Our target is a mean nearest-neighbour distance of 1.71 Å, with a tolerance of 0.03 Å, somewhere among 15 crystals that contain selenium. We calculate the candidates one by one with CHGNet 0.3.0 in the chgnet package. For every candidate, the mean atomic mass is known beforehand and given below.

| candidate | structure | mean atomic mass (u) |
|---|---|---|
| TbSe | rock salt | 119 |
| MnCu2SnSe4 | I-42m | 77 |
| La8Se3S3N4 | Pm | 83 |
| CuSeO4 | Cmcm | 34 |
| OsSbSe | P2_1/c | 130 |
| CdSe | wurtzite | 96 |
| SiSnSe2S2 | C2 | 61 |
| Hg2TeSe | R3m | 152 |
| ZnCd3Se2S2 | Cm | 78 |
| Ti3SeS2 | Cm | 48 |
| MgSe | wurtzite | 52 |
| Hg2SeS | P-4m2 | 128 |
| Pb6SeS5 | P-3m1 | 124 |
| MgSe | rock salt | 52 |
| HgCdSe2 | P-4m2 | 118 |

Earlier results for crystals that contain selenium show that those with a higher mean atomic mass mostly have a larger mean nearest-neighbour distance. This guides which candidate to try next.

1. The search begins with TbSe, whose mean nearest-neighbour distance is 2.90 Å.
2. The target lies below this result, so the search continues with CuSeO4, which has a lower mean atomic mass of 34 u. It yields 1.73 Å.

That settles it after two runs: this crystal is the one we were looking for.